# Looking for the right Debye temperature among crystals of four elements

Here we search for a Debye temperature of 543.9 K, within 10.0 K, among 10 crystals of four elements. Candidates are calculated one at a time with PBEsol in Quantum ESPRESSO. We start from the volume per atom of each candidate, which earlier calculations provide. The values are collected below.

| candidate | structure | volume per atom (Å³) |
|---|---|---|
| BaCaSn2O6 | Fm-3m | 13.56 |
| Na3CaBiSe4 | P-43m | 31.27 |
| Li6BrClO2 | P4/mmm | 11.77 |
| Al2GaSb2P | Imm2 | 25.80 |
| GaBSbP | P3m1 | 18.93 |
| SrLaCu4Si4 | Cmmm | 16.64 |
| K2Li2TeS | Imma | 25.18 |
| CaLi2GeO4 | I-42m | 10.76 |
| Ga4SbAs2P | R3m | 23.41 |
| YScAl2N4 | R-3m | 10.52 |

Among crystals of four elements, earlier results show the Debye temperature mostly falling as the volume per atom rises: a larger volume per atom usually means a lower Debye temperature. This guides the search.

We start with Li6BrClO2. Its Debye temperature is 560.0 K. Too high. Next is BaCaSn2O6, whose volume per atom is larger, at 13.56 Å³. Its result is 537.3 K. This lies within the tolerance of the target, so we have found our crystal.